### Finding the pressure at which AlSb (zinc blende) has the desired volume per atom

This search concerns AlSb (zinc blende): which pressure brings its volume per atom to 26.42 Å³, within 0.10 Å³? Each run is a calculation with PET-OMAD-S in UPET. The available settings are limited to 0, 2, 4 and 6 GPa, and no runs can be made at other values.

At 4 GPa, the first calculation yields 27.22 Å³. As pressure lowers the volume per atom, and the present result is too high, the setting 6 GPa lies on the appropriate side. Its run gives 26.47 Å³. Since this is within the tolerance, the search is closed, having taken two runs in total.